# Screening crystals that contain carbon for a specified minimum direct gap

The aim here is to identify, among 9 crystals that contain carbon, a crystal whose minimum direct gap equals 2.89 eV within 0.20 eV. Candidates are calculated one after another with SCAN in VASP. The candidates, together with their mean nearest-neighbour distances from earlier calculations, are listed below.

```
candidate    structure  mean nearest-neighbour distance (Å)
SiC              P-6m2                                 1.77
Al4C3             R-3m                                 1.96
HfC        zinc blende                                 2.16
MgBeC4            Cmmm                                 1.48
NaAsCO             R3m                                 1.76
ZnCO3             R-3c                                 1.45
CaMgC4            Cmmm                                 1.61
TiSiC2            P3m1                                 1.91
MgCO3             R-3c                                 1.45
```

The choice is guided by a trend in earlier results for crystals that contain carbon: those with a larger mean nearest-neighbour distance mostly show a smaller minimum direct gap.

For Al4C3, the first candidate, the calculation yields 2.34 eV. This result is too low, so a crystal with a smaller mean nearest-neighbour distance is taken next: TiSiC2, with a mean nearest-neighbour distance of 1.91 Å. It gives 1.24 eV. The result for TiSiC2 has moved away from the target, contrary to the rule of thumb, which indicates that the mean nearest-neighbour distance is not the only factor involved. The search nonetheless continues. Since the value falls short of the target, the next candidate should have a smaller mean nearest-neighbour distance. The choice falls on CaMgC4 (1.61 Å), which gives 2.97 eV. The result matches the target of 2.89 eV, so this crystal is the one sought.